At which strain along [110] under uniaxial stress does the mean nearest-neighbour distance of Ni (fcc) come to 2.41 Å, within 0.01 Å? This is determined here by calculations with PBEsol, carried out in VASP 6.6.1. Only the settings -2.25, -1.5, -0.75 and 0 % were available for the runs.

The first run, at 0 %, gives 2.45 Å. At this point the result is too high. It is known that stretching a crystal usually moves its atoms apart. This points the search toward -1.5 %, where the value is 2.41 Å. This meets the target of 2.41 Å within the tolerance, so the search stops after two runs.